The goal was to find, among 11 films that contain iron, a crystal with a net spin moment per atom of 1.69 μB, give or take 0.06 μB. Candidates were calculated one by one with r2SCAN in the unnamed code. All crystal structures had been relaxed beforehand using PBEsol.

Previous calculations supplied the starting point, namely the density of states near the Fermi level of each candidate, listed here.

| candidate | crystal structure | film | DOS within 0.2 eV of the Fermi level (states/eV per atom) |
|---|---|---|---|
| AlFeCo(010) | – | 8 Å, Al at the surface | 0.52 |
| FeNi(100) | C2 | 6.0 Å | 0.67 |
| GaFe6Sn(0001) | – | 8 Å, Ga at the surface | 0.77 |
| MnFeSeS(11-20) | R3m | 7.0 Å | 0.50 |
| FeOsMoB4(001) | – | 12 Å, Os at the surface | 0.37 |
| Fe3Sn(110) | Fm-3m | 6.3 Å | 0.57 |
| KFe2As2(101) | I4/mmm | 7.1 Å | 0.61 |
| Mn2Fe2Co(010) | Cm | 3.6 Å | 0.64 |
| FeCo(001) | Imma | 11.9 Å | 0.52 |
| Fe3CoNiPd(010) | Amm2 | 3.6 Å | 0.73 |
| Fe2B(101) | I4/mcm | 4.8 Å | 0.43 |

Among films that contain iron, a higher density of states near the Fermi level had mostly gone together with a larger net spin moment per atom in earlier results. The search made use of this.

First came FeOsMoB4(001), and its net spin moment per atom turned out to be 0.10 μB. With the result too low, the next pick was Mn2Fe2Co(010), whose density of states near the Fermi level was higher at 0.64 states/eV per atom. It gave 3.01 μB. The value was too high, pointing to a lower density of states near the Fermi level. The next candidate, Fe2B(101) with 0.43 states/eV per atom, gave 1.66 μB. This was the crystal in question, since its value lay within the tolerance of the target.